# Biaxial strain in its plane required for a given mean nearest-neighbour distance in HfSeS (single layer)

The aim is the biaxial strain in its plane giving HfSeS (single layer) a mean nearest-neighbour distance of 2.5432 Å, within 0.0007 Å, found by LDA calculations in GPAW. Values exist only at -1, -0.5, 0, +0.5 and +1 %, with no intermediate settings.

Run one, at 0 %, gives 2.5501 Å. The result is too high, and because stretching a crystal usually moves its atoms apart, the correction points toward -1 %. The run there gives 2.5428 Å. As this lies within the tolerance, no further runs are needed. The search took two runs. The exact target of 2.5432 Å corresponds, by interpolation, to about -0.945 %.